### Search among crystals of space group Imm2 that contain phosphorus for a set longitudinal speed of sound

Which of 12 crystals of space group Imm2 that contain phosphorus has a longitudinal speed of sound of 3.44 km/s, to within 0.08 km/s? Each candidate is calculated in turn with SevenNet-l3i5 in SevenNet.

Earlier calculations give the following volume per atom for the candidates:

| candidate | volume per atom (Å³) |
|---|---|
| TiMoP2 | 14.864 |
| TaNb5As2P4 | 16.775 |
| Ga5AsP4 | 21.326 |
| AlIn2P2N | 19.992 |
| AlGaInP3 | 22.651 |
| In8Sb6AsP | 34.405 |
| TaNbP2 | 16.051 |
| Al5AsP4 | 21.271 |
| Al2Ga3AsP4 | 21.277 |
| AlB2P3 | 13.811 |
| Al5Sb2As2P | 25.610 |
| CuSi2P3 | 17.842 |

Earlier results for crystals of space group Imm2 that contain phosphorus show that those with a larger volume per atom mostly have a lower longitudinal speed of sound, which guides the choice of candidate. The first candidate is Ga5AsP4, with a longitudinal speed of sound of 5.29 km/s. Since this lies above the target, the next candidate is In8Sb6AsP, with a larger volume per atom of 34.405 Å³. It gives 3.39 km/s. With this result the crystal sought has been found, and the search ends.